I look among 9 crystals that contain chlorine for one with a refractive index of 1.593, within 0.010. Each candidate is calculated separately with PBEsol in Quantum ESPRESSO 7.5. Before these calculations, I relaxed the crystal structures with a different method, PBE.

Before starting, I list the minimum direct gap of the candidates, which earlier calculations have already provided.

```
candidate         minimum direct gap (eV)
Cs3BrCl2 (P-3m1)                      4.5
Rb3BrCl2 (P-3m1)                      4.4
BaBrCl (P4/nmm)                       4.3
KClO3 (R3m)                           5.2
NaCl (rock salt)                      4.8
CdHClO (P6_3mc)                       2.3
CaCl2 (Pnnm)                          5.2
CsRbICl (P4mm)                        4.0
CdHSeCl (P6_3mc)                      1.6
```

For crystals that contain chlorine, a larger minimum direct gap has mostly gone with a lower refractive index in earlier results, and this guides my choice.

For CdHClO, the first candidate, I get a refractive index of 1.893. This is too high, so I take a crystal with a larger minimum direct gap next: Rb3BrCl2, whose minimum direct gap is 4.4 eV. It gives 1.643. By a straight line through the two latest results, the target should lie at a minimum direct gap near 4.8 eV. The remaining crystal closest to this is NaCl (4.8 eV). Its result is 1.592. It matches the target of 1.593 within the tolerance, so this is the crystal I was looking for.